Our task is to find the biaxial strain in the (001) plane that brings the density of HfC (rock salt) to 13.05 g/cm³, within 0.03 g/cm³. Each trial is a calculation with PET-OMat-S, run in UPET 0.3.1. Runs can only be made at -3, -2, -1 and 0 %.

A first calculation at 0 % gives 12.63 g/cm³. Here the result is too low. Since stretching a crystal usually lowers its density, we can tell where to look rather than guess. The next run uses −2 %, and it yields 13.04 g/cm³. The result lies within the tolerance, so no further runs are needed.